We searched 13 crystals of space group R-3m for a crystal whose elastic constant C13 equals 187 GPa to within 6 GPa, calculating one candidate at a time with PET-OMat-S in UPET. Values of the mean nearest-neighbour distance from earlier calculations are given for all candidates in the table that follows.

| candidate | mean nearest-neighbour distance (Å) |
|---|---|
| Al8Si5B | 2.4408 |
| AlCoAg2 | 2.7670 |
| Ge5Te3Se2 | 2.9215 |
| CoNiTe2 | 2.6284 |
| Na4HgSb2 | 3.0021 |
| Co4PdPt | 2.2858 |
| Co3Pd2Si10 | 2.3429 |
| CdSnSeS | 2.8619 |
| RuMoN2 | 2.1540 |
| Ta2Mo3 | 2.7502 |
| TbLuTe2 | 3.0372 |
| Sc3In2N5 | 2.2873 |
| V7Fe6 | 2.3798 |

Earlier results for crystals of space group R-3m showed that those with a larger mean nearest-neighbour distance mostly had a lower elastic constant C13. This guided the choice of candidates.

The first candidate was Al8Si5B, for which the elastic constant C13 came out as 45 GPa.

The result was too low, so a crystal with a smaller mean nearest-neighbour distance was chosen next: Co4PdPt, with a mean nearest-neighbour distance of 2.2858 Å. It gave 83 GPa.

The next candidate, RuMoN2, was chosen for its smaller mean nearest-neighbour distance of 2.1540 Å, because the previous value was too low. It gave 184 GPa.

This crystal was therefore the one sought, and the search ended.